### Finding the right biaxial strain in the (010) plane for the density of ZrTiSnPb3O9 (Cm)

We looked for the biaxial strain in the (010) plane that brings the density of ZrTiSnPb3O9 (Cm) to 8.42 g/cm³, with a tolerance of 0.01 g/cm³, using PET-OMAD-S in UPET. Our choice was restricted to the settings we could actually run, which were -1.5, -1, -0.5 and 0 %.

We started at 0 % and got 8.36 g/cm³.

Our current value is too low. From physics we expect that stretching a crystal usually lowers its density. Following that, we chose -0.5 %, and it gave 8.42 g/cm³.

This is close enough to 8.42 g/cm³, and we are done after two runs.